Goal: a density of 10.70 g/cm³ for FeRu2Sn (Heusler), within 0.02 g/cm³, by choice of biaxial strain in the (001) plane. The runs are done with PBEsol in VASP. The choice of settings is limited to -2.4, -1.2, 0, +1.2 and +2.4 %.

A first run at 0 % returns 10.77 g/cm³. So far the result is too high. We know that stretching a crystal usually lowers its density. This points to +2.4 % as the next setting, which gives 10.52 g/cm³. The linear estimate from the last two runs is about +0.7 %. We use the closest setting, +1.2 %, and get 10.65 g/cm³. Between the neighbouring settings 0 % and +1.2 % the result passes the target of 10.70 g/cm³, yet neither falls within the tolerance. The closer one is +1.2 %, at 10.65 g/cm³. By linear interpolation the target would be reached at about +0.7 %.